This search covers 10 crystals of four elements. The goal is a mean nearest-neighbour distance of 2.6864 Å, within 0.0400 Å. Candidates are calculated one at a time with PBEsol in GPAW 26.7.0.

We already have the mean atomic mass of each candidate. The table shows these values.

| candidate | mean atomic mass (u) |
|---|---|
| CsGeI2Cl (Pmmm) | 99 |
| AlCd2AgTe4 (I-42m) | 109 |
| YAl2SiGe (P3m1) | 49 |
| Pt2Ir2WMo3 (Pmm2) | 156 |
| PdPtSe2S2 (P-1) | 87 |
| InAgB2C2 (P-3m1) | 45 |
| PdPtTe2Se2 (P2/m) | 119 |
| AlCuMo2O8 (P2) | 34 |
| MgMn3Cd2Te6 (P4/mmm) | 98 |
| AlInCO (P6_3mc) | 42 |

Earlier results for crystals of four elements show a trend. Those with a higher mean atomic mass mostly have a larger mean nearest-neighbour distance. We use this to choose the next candidate. The first calculation is for YAl2SiGe. It gives 2.5934 Å. The result is below the target. The next candidate should have a higher mean atomic mass. We take PdPtSe2S2, whose mean atomic mass is 87 u. It gives 2.2973 Å. With PdPtSe2S2, the result moved in the wrong direction. The rule of thumb failed here. Other factors besides the mean atomic mass must matter. The search goes on. We are below the target. Next is PdPtTe2Se2, with a higher mean atomic mass of 119 u. Its result is 2.5847 Å. This is too low. So we pick a crystal with a higher mean atomic mass: Pt2Ir2WMo3, with 156 u. It gives 2.7200 Å. This crystal meets the tolerance. The search ends after four runs.